Target density of Al (fcc) and the corresponding pressure

The question is at which pressure the density of Al (fcc) comes to 3.205 g/cm³, within 0.020 g/cm³. It was answered by calculations with PBEsol using Quantum ESPRESSO. Results can be obtained at 0, 4, 8, 12 and 16 GPa, and at no other settings.

The search was begun at 8 GPa, where 3.006 g/cm³ was obtained. The result up to this point was too low. This, together with the fact that pressure raises the density, led to 16 GPa being calculated next, and 3.193 g/cm³ was obtained. This result is within the tolerance, so the search was concluded.